There are 11 crystals that contain silicon to choose from. We look for one with an effective hole mass of 1.261 mₑ, within 0.060 mₑ. The effective hole mass is calculated with PBE in GPAW, one candidate at a time. The crystal structures were relaxed beforehand with PBEsol.

The table below lists the minimum direct gap of each candidate from earlier calculations.

| candidate | structure | minimum direct gap (eV) |
|---|---|---|
| Zn4SiGeO8 | I-4 | 2.5 |
| TiSiO4 | P321 | 3.4 |
| TiSiC2 | P6_3mc | 1.0 |
| SiGeO4 | Pmn2_1 | 2.9 |
| Ti2SiSnO8 | Pmmm | 1.4 |
| ZnCdSiO4 | Imma | 1.6 |
| SiS2 | C2 | 2.4 |
| TiSi2C3 | P3m1 | 1.2 |
| Si3SnC4 | Cm | 2.3 |
| Mg2SiGeN4 | P2_1 | 3.7 |
| Si3CO8 | C2 | 6.0 |

For crystals that contain silicon, earlier results link two properties. A larger minimum direct gap mostly comes with a larger effective hole mass. We pick candidates with this in mind.

We start with Si3CO8. The result is 2.172 mₑ. The result is above the target. The next candidate should have a smaller minimum direct gap. We take Mg2SiGeN4, whose minimum direct gap is 3.7 eV. It gives 1.614 mₑ. A straight line through the last two results puts the target at a minimum direct gap of about 2.2 eV. Of the remaining candidates, Si3SnC4 comes nearest, with 2.3 eV. It gives 0.673 mₑ. By a straight line through the last two results, we need a minimum direct gap of about 3.2 eV. TiSiO4 has 3.4 eV, the nearest value left. Its result is 1.475 mₑ. The last two results give a linear estimate. The target should lie at a minimum direct gap of about 3.1 eV. Among those left, SiGeO4 is closest at 2.9 eV. It yields 1.297 mₑ. This is the crystal we were looking for. The search stops here.